The mean nearest-neighbour distance of crystals of space group I4/mmm and the search for a target value

Among 10 crystals of space group I4/mmm, which one has a mean nearest-neighbour distance of 2.660 Å to within 0.030 Å? We calculate the mean nearest-neighbour distance with HISS in the unnamed plane-wave code, taking one candidate at a time.

The known values of the mean atomic mass for all candidates are collected in the table below.

```
candidate   mean atomic mass (u)
AgPt2                     166.01
TiNb2CN2                   45.62
Nb2MoCN2                   53.63
ZrPt8                     183.54
MoSi2                      50.71
Bi2SeO2                   105.79
Ni4CuSn2Sb                 82.19
Lu2NiO4                    67.52
Nb2W                      123.22
CuPt2                     151.24
```

We know from earlier results that, within crystals of space group I4/mmm, a higher mean atomic mass usually comes with a larger mean nearest-neighbour distance, and we let this guide the choice.

We begin with Nb2MoCN2, whose mean nearest-neighbour distance comes out at 2.103 Å. We are below the target, so a crystal with a higher mean atomic mass comes next. For CuPt2, with 151.24 u, the value is 2.662 Å. The result agrees with the target within the tolerance, so the search ends with this crystal.